Which of 17 crystals of space group P2_1/m that contain silicon has a density of 7.5 g/cm³, within 0.2 g/cm³? To answer this, PET-MAD-S 1.6 calculations are run in UPET on one candidate after another.

Each candidate's mean atomic mass is known from the outset and is listed below.

| candidate | mean atomic mass (u) |
|---|---|
| Si2GeSb4 | 88.0 |
| TiVSi4 | 35.2 |
| Ge2SiN4 | 32.8 |
| ZrRuSi | 73.5 |
| Si5Ge | 35.5 |
| PdPtSiGe | 100.6 |
| SiGe2Sb4 | 94.3 |
| SiGe2P4 | 42.5 |
| ZrTaSi2 | 82.1 |
| ZrTiSiGe | 60.0 |
| Si5Sn | 43.2 |
| ZrTiSi2 | 48.8 |
| HfTiSi2 | 70.6 |
| Si2GeP4 | 36.1 |
| SiGeSnN4 | 39.4 |
| HfSiGeN4 | 47.9 |
| TiIrSi2 | 74.1 |

For crystals of space group P2_1/m that contain silicon, it is known from earlier results that the mean atomic mass and the density mostly rise together: those with a higher mean atomic mass tend to have a higher density. This served as a guide in choosing. The first candidate is ZrTiSi2, and its density comes out as 5.0 g/cm³. As this is below the target, the next candidate is TiIrSi2, whose mean atomic mass of 74.1 u is higher. Its calculation yields 8.7 g/cm³. By a linear estimate from the last two runs, the target lies at a mean atomic mass of about 65.9 u. The calculation for the nearest remaining candidate, HfTiSi2 with 70.6 u, gives 7.4 g/cm³. This crystal is therefore the one that was sought, found after three runs.